A survey of films that contain hafnium for a target density of states near the Fermi level

There are 13 films that contain hafnium to choose from, and the aim is a density of states near the Fermi level of 0.946 states/eV per atom, within 0.030 states/eV per atom. Each candidate's density of states near the Fermi level is computed separately at the PBEsol level in VASP 6.6.1.

From earlier work, the mean nearest-neighbour distance is available for each of the candidates, and is collected in the following table.

```
candidate        crystal structure                     film  mean nearest-neighbour distance (Å)
HfCoSi(110)           half-Heusler                    6.1 Å                                 2.34
SrHfBiSb(11-20)                R3m                    6.4 Å                                 2.97
HfTiC(010)                    Cmmm                    7.6 Å                                 2.15
Hf2SiC(100)                   Imm2                    7.7 Å                                 2.18
Hf2NiCu(010)                  Amm2                    4.8 Å                                 2.55
HfN(001)                 rock salt                   13.5 Å                                 2.20
ZrHf2CN2(10-10)              P-3m1                    8.4 Å                                 2.12
RaHf2(110)                       –  11 Å, Hf at the surface                                 2.95
HfNb2CN2(010)                 Imm2                    8.8 Å                                 2.15
Hf2NbN3(001)                  Immm                    4.7 Å                                 2.17
HfNi2Si(001)                  Pmma                    6.0 Å                                 2.39
HfTiSi2(010)                Pmc2_1                   10.2 Å                                 2.50
Hf5NbN6(100)                  C2/m                    4.7 Å                                 2.16
```

For films that contain hafnium, previous results indicate that the density of states near the Fermi level tends to be higher when the mean nearest-neighbour distance is larger. This tendency informs which candidate is tried.

First in line is HfCoSi(110), with a calculated density of states near the Fermi level of 0.896 states/eV per atom.

To raise the result, a candidate with a larger mean nearest-neighbour distance is needed, and HfNi2Si(001) (2.39 Å) is calculated next, giving 0.852 states/eV per atom.

The result for HfNi2Si(001) has moved away from the target, contrary to the rule of thumb, so the mean nearest-neighbour distance is evidently not all that matters. The search continues nonetheless. As the result falls short of the target, the next candidate should have a larger mean nearest-neighbour distance. HfTiSi2(010), with 2.50 Å, yields 0.688 states/eV per atom.

Contrary to the rule of thumb, HfTiSi2(010) has moved away from the target, and so the mean nearest-neighbour distance cannot be the only factor. We carry on with the remaining candidates. Being too low, the result points towards a larger mean nearest-neighbour distance. The choice falls on Hf2NiCu(010) (2.55 Å), which gives 0.946 states/eV per atom.

The target of 0.946 states/eV per atom is matched to within the tolerance, and the search among the crystals stops here.